The question is which share of Sb replaced by As gives AlGa5Sb6 (C222) a formation energy of -0.4358 eV/atom, within 0.0100 eV/atom. Runs at several settings with r2SCAN in GPAW answer it. For reference, the available settings are 0, 33.3, 66.7, 83.3 and 100 %, and no others.

A first run is made at 33.3 %. The result is -0.3155 eV/atom.

This is too high. One run does not show which way to go, so a second run is made at 83.3 %. It gives -0.4351 eV/atom.

That is close enough to the target of -0.4358 eV/atom, and the search stops here.